**Tuning the density of Si2GeC (P3m1) by biaxial strain in the (0001) plane**

The aim was to find the biaxial strain in the (0001) plane at which the density of Si2GeC (P3m1) came to 3.991 g/cm³, within 0.009 g/cm³. The runs used PET-OMAD-S in UPET. Only a fixed set of settings was available for the simulations: -3, -1.5, 0, +1.5 and +3 %.

The initial run was made at 0 % and gave 3.912 g/cm³. The value so far was too low. Since stretching a crystal usually lowers its density, the next run used -3 %, which gave 4.014 g/cm³. The target was bracketed by -3 % and 0 %. A run at -1.5 %, in between, gave 3.992 g/cm³. This result fell within the tolerance, so no further runs were needed. In all, the search took three runs. Interpolated from the runs, the setting for exactly 3.991 g/cm³ came out at about -1.48 %.